The biaxial strain in the (0001) plane giving Si3Ge3N8 (R3) a band gap of 5.10 eV (within 0.03 eV) is sought. Each run uses G0W0@r2SCAN in VASP 6.6.1. Input structures: relaxed with PBEsol. Runs are available only at -1.5, -0.75, 0, +0.75 and +1.5 %.

At 0 %: 5.01 eV. Value too low. Probe at +1.5 % to find the direction: 4.56 eV. Further from the target after the last step. Other side, at −1.5 %, gives 5.19 eV. Estimate by straight line: −1.07 %. Next run at −0.75 %: 5.11 eV. That meets the tolerance. No further runs needed.

The runs so far are listed below in chronological order.

```
strain (%)  band gap (eV)
0                    5.01
1.5                  4.56
−1.5                 5.19
−0.75                5.11
```